## Mean nearest-neighbour distance of LiNbS2 (P6_3/mmc) as a function of strain along [11-20] under uniaxial stress

At which strain along [11-20] under uniaxial stress does LiNbS2 (P6_3/mmc) reach a mean nearest-neighbour distance of 2.500 Å, within 0.001 Å? Runs with CHGNet 0.3.0 in the chgnet package answer this. The grid of settings is fixed at -3.6, -2.4, -1.2 and 0 %, so every run has to use one of these.

The first calculation, at 0 %, returns 2.516 Å. Current result: too high. Because stretching a crystal usually moves its atoms apart, -1.2 % is the setting to try next. The run gives 2.512 Å. Moving further in the same direction, to -2.4 %: 2.506 Å. The last two runs put the target at about -3.6 % on a straight line. The closest setting, -3.6 %, gives 2.501 Å. The target is met within tolerance after four runs. No further runs.

Below is each run from this entry, listed in the order it was made.

<table>
<tr><th>strain (%)</th><th>mean nearest-neighbour distance (Å)</th></tr>
<tr><td>0</td><td>2.516</td></tr>
<tr><td>-1.2</td><td>2.512</td></tr>
<tr><td>-2.4</td><td>2.506</td></tr>
<tr><td>-3.6</td><td>2.501</td></tr>
</table>